With rev-vdW-DF2 in VASP, 11 crystals that contain indium are calculated one at a time until a band gap within 0.05 eV of 1.10 eV is found. Geometries were taken from a prior relaxation with PBE.

Below is the known mean atomic mass of every candidate.

```
candidate,structure,mean atomic mass (u)
InAlN2,Cm,42.45
ScGaInN3,I4mm,45.25
ScGaInSb3,I4mm,99.13
ScGaInAs3,I4mm,75.71
AlGa2In3Sb6,Cm,103.45
ScAl2GaIn2N6,Cm,40.19
ScAlGa2In2N6,Cm,43.76
In2CS,R3m,68.43
GaIn3O6,R-3,51.02
ScGa3In2N6,Cm,47.32
In2SbP,R-3m,95.59
```

The choice is guided by earlier results for crystals that contain indium: in most of them, a higher mean atomic mass is accompanied by a smaller band gap. The first candidate is ScGaInAs3, and its band gap comes out at 0.00 eV. The result falls short of the target. The next candidate therefore has a lower mean atomic mass: ScAl2GaIn2N6 (40.19 u), which gives 1.43 eV. On a linear estimate the target corresponds to a mean atomic mass of about 48.39 u. Among those left, ScGa3In2N6 lies closest with 47.32 u. Its result is 0.96 eV. The last two results, taken on a straight line, point to a mean atomic mass of about 45.20 u. The next candidate is therefore ScGaInN3 (45.25 u), giving 0.21 eV. For ScGaInN3 the value moved in the wrong direction. The mean atomic mass is thus not the only factor, and further candidates are calculated. Since the value lies below the target, InAlN2 is chosen for its lower mean atomic mass of 42.45 u. Its result is 1.11 eV. This crystal meets the target of 1.10 eV, which concludes the search after five runs.